**Tuning the mean nearest-neighbour distance of GaAlSb2 (P3m1) through the share of Sb replaced by As**

For GaAlSb2 (P3m1), we look for the share of Sb replaced by As that brings the mean nearest-neighbour distance to 2.5103 Å, allowing a tolerance of 0.0100 Å. Each run is a PBEsol calculation in ABINIT. Only the following settings can be computed: 0, 25, 50, 75 and 100 %.

We start with 0 % and obtain 2.6539 Å. Too high at the first, end-of-range setting. That leaves settings on one side only. The next, 25 %, gives 2.5762 Å.

By a linear estimate through the last two runs, the target lies near 46 %. The run at 50 %, the nearest available setting, gives 2.5089 Å. With this, the target of 2.5103 Å is met within the tolerance, and we stop.

The following table gathers every run discussed so far, listed in the order in which they were performed.

| share replaced (%) | mean nearest-neighbour distance (Å) |
|---|---|
| 0 | 2.6539 |
| 25 | 2.5762 |
| 50 | 2.5089 |